At which share of Si replaced by Ge does the Grüneisen parameter of SiC (zinc blende) come to 0.827? The tolerance is 0.006. Runs are done with r2SCAN in VASP. Calculations can be done for 0, 25, 50, 75 and 100 % and for no other settings.

The search starts at 0 %, which gives 0.747. Run one was at an extreme setting. The value was below the target. Only one direction is left to search. 25 % was tried next. Result: 0.772. The last two points on a straight line give about 80 % for the target. The run goes to 75 %, the nearest option, and gives 0.828. The value is within the tolerance. The target was 0.827. Runs made: three runs.